The task is to find the pressure that brings the lattice parameter a of AlGaO3 (R-3) to 4.869 Å within 0.001 Å. To this end, calculations were performed with PBEsol in Quantum ESPRESSO. The runs are restricted to 0, 1.5, 3 and 4.5 GPa, and no other settings are available.

The initial run was made at 4.5 GPa and produced 4.860 Å.
The value obtained so far is too low. Since pressure usually shortens the lattice parameters, the next run was made at 3 GPa, which gives 4.869 Å.
This value agrees with the target of 4.869 Å within the tolerance, and the search ends here.